Which of 10 crystals that contain phosphorus has a minimum direct gap of 0.355 eV, within 0.040 eV? Candidates are calculated one by one, using PBEsol in VASP 6.6.1. Values of volume per atom from earlier calculations are available for all candidates and are given here.

| candidate | volume per atom (Å³) |
|---|---|
| CuAg2PS4 (I-4) | 19.3 |
| Al2Ga3Sb3P2 (Cm) | 25.0 |
| Al2Ga4As5P (P3m1) | 22.3 |
| Al2In5As5P2 (R3m) | 25.8 |
| Al2GaAs2P (I-4m2) | 22.0 |
| AlGa7P8 (P3m1) | 20.1 |
| Ga6SbAsP4 (Pm) | 21.8 |
| Al5AsP4 (R3m) | 20.9 |
| In4CdP4Se (R3m) | 25.9 |
| Ba3SbP (Pmm2) | 46.2 |

The selection draws on earlier results for crystals that contain phosphorus, in which a larger volume per atom has mostly been accompanied by a smaller minimum direct gap.

The first calculation, for Al2In5As5P2, yields 0.192 eV. The value falls short of the target. We therefore moved to Al2Ga3Sb3P2, whose volume per atom is smaller at 25.0 Å³, and obtained 0.353 eV. This is the crystal sought, and the search ends after two runs.